For 12 crystals that contain hafnium, the formation energy is computed one by one with SevenNet-0 using SevenNet 0.13.0, until a value of −0.75 eV/atom within 0.10 eV/atom is found.

For each candidate, the mean nearest-neighbour distance from earlier calculations is given in the table below.

| candidate | structure | mean nearest-neighbour distance (Å) |
|---|---|---|
| HfSnO4 | I4_1md | 2.092 |
| ZrHfGe2O8 | I-4m2 | 1.828 |
| ZrHfWMo3 | R3m | 2.836 |
| BaHfTi2O7 | Imma | 2.034 |
| HfPdSi | Pnma | 2.571 |
| Hf3VSi4Ge4 | C222 | 2.654 |
| HfSi2GeO8 | Cm | 1.794 |
| Hf2PC | P-3m1 | 2.407 |
| Hf2Ti3VN6 | Cm | 2.111 |
| ScHfC2 | R-3m | 2.327 |
| Hf3SnO8 | P-4m2 | 2.058 |
| HfNiPtSi2 | I-4m2 | 2.439 |

Among crystals that contain hafnium, those with a larger mean nearest-neighbour distance have mostly been found to have a higher formation energy as well. The choice is guided accordingly.

Starting with BaHfTi2O7, the result is −3.07 eV/atom.

The value falls short of the target. Next, ZrHfWMo3 is chosen for its larger mean nearest-neighbour distance (2.836 Å), and −0.26 eV/atom is obtained.

By a straight line through the last two points, the target lies near a mean nearest-neighbour distance of 2.696 Å. Hf3VSi4Ge4, with 2.654 Å, comes closest and gives −0.43 eV/atom.

A straight line through the last two results puts the target at a mean nearest-neighbour distance of about 2.311 Å. Of the candidates left, ScHfC2 comes nearest, at 2.327 Å. It gives −0.72 eV/atom.

This crystal is accordingly taken as the one that was looked for, and no further crystals are examined.